## Choosing the pressure that gives NaI (rock salt) its target mean nearest-neighbour distance

Which pressure gives NaI (rock salt) a mean nearest-neighbour distance of 3.221 Å, within 0.006 Å? Runs with r2SCAN in GPAW 26.7.0 settle this. We may carry out runs at 0, 0.5, 1 and 1.5 GPa and at no intermediate or additional settings.

A first calculation at 0 GPa yields 3.234 Å.

The current result is too high. Given that pressure usually brings the atoms closer together, 0.5 GPa is the sensible next choice, and it yields 3.204 Å. The search ends without a match. Settings 0 GPa and 0.5 GPa sit next to each other and bracket 3.221 Å, but both miss the tolerance. Of the two, 0 GPa comes closest with 3.234 Å. Interpolating linearly gives an estimate of about 0.22 GPa for the target.